Matching a formation energy within crystals that contain lead

The goal is to find, among 17 crystals that contain lead, one with a formation energy of −0.464 eV/atom ± 0.090 eV/atom. Each candidate is calculated with rev-vdW-DF2 in Quantum ESPRESSO.

Known values of volume per atom from earlier calculations are collected here for all candidates.

| candidate | volume per atom (Å³) |
|---|---|
| PbSe (NiAs type) | 29.7 |
| SnPbAsP (R3m) | 32.2 |
| SiPb6C3 (R3m) | 22.5 |
| PbSe (Cmcm) | 28.7 |
| WPbTe2S2 (P3m1) | 24.1 |
| GePb4C3 (P6_3mc) | 22.0 |
| GePb4C3 (P3m1) | 21.9 |
| Si5Ge3PbC3 (P3m1) | 15.9 |
| CdPbBr4 (P2/m) | 32.4 |
| MgPbI4 (R-3m) | 37.7 |
| ZnPbBiBr (P-6m2) | 29.6 |
| SnPbPF (Amm2) | 23.3 |
| Ge2SnPb2C (P3m1) | 25.3 |
| SrPbH4 (P4/nmm) | 14.8 |
| GePbSe2 (I4_1/amd) | 26.0 |
| CaPb2I6 (P3m1) | 42.0 |
| SnPb4Te4Se (P4mm) | 31.0 |

Previous results for crystals that contain lead show volume per atom and formation energy moving in opposite directions in most cases, with a larger volume per atom usually paired with a lower formation energy. This guides the selection.

First, MgPbI4 is calculated, giving a formation energy of −0.899 eV/atom. The value falls short. CdPbBr4, with a smaller volume per atom of 32.4 Å³, is tried next and gives −1.097 eV/atom. Contrary to the rule of thumb, CdPbBr4 moved the result away from the target. The volume per atom alone does not decide. Since the value is too low, we choose GePbSe2, whose volume per atom is smaller at 26.0 Å³. The result is −0.371 eV/atom. The result is above the target. We move to a larger volume per atom and try PbSe (Cmcm) (28.7 Å³), which gives −0.541 eV/atom. This crystal matches the target of −0.464 eV/atom, and the search ends after four runs.